At what biaxial strain in the (0001) plane does the maximum zone-centre phonon frequency without LO shift of WMoSe4 (P-6m2) reach 345 cm⁻¹, within 1 cm⁻¹? Calculations with PBE+D3(BJ) in VASP 6.6.1 were used to find out. Bear in mind that we can only look at -1.2, 0, +1.2 and +2.4 %, since those are the settings for which runs can be done here.

The first run, at 0 %, gives 349 cm⁻¹. That is too high, and one run alone does not show which way to move, so a second run was made at −1.2 %. It gives 352 cm⁻¹. A straight-line estimate through the last two runs lands at about +1.6 %. Since +1.2 % is the nearest available setting, that was run next, giving 345 cm⁻¹. At +1.2 % the result is 345 cm⁻¹, close enough to 345 cm⁻¹. The search took three runs.